Search over the share of Bi replaced by Sb for AlNi2Bi (Pmn2_1), target lattice parameter b 5.975 Å, tolerance 0.020 Å. Method LDA, program VASP 6.6.1. Runs can be set up at 0, 25, 50, 75 and 100 %. Intermediate settings are not possible.

At 100 % the first run gives 5.545 Å. The starting setting was the end of the available range, and its value was too low. The search can move in one direction only. Next: 50 %, giving 5.768 Å.

The last two runs, joined by a straight line, put the target near 4 %. At 0 %, the nearest setting, the result is 5.981 Å. The target was 5.975 Å, and this result is within tolerance. Done.